The aim was to find the biaxial strain in its plane for which the maximum zone-centre phonon frequency without LO shift of TaTeS (single layer) equals 252.9 cm⁻¹ within 1.0 cm⁻¹. All runs used SevenNet-0 in SevenNet 0.13.0. Calculations are available only at the following settings: 0, +1, +2 and +4 %.

We began at 0 %, which yields 258.9 cm⁻¹.

A value above the target at the limiting setting restricted the search to the settings on the opposite side. Accordingly, +1 % was chosen for the second run, and it gave 252.8 cm⁻¹.

The tolerance is thus satisfied, and the search terminates after two runs.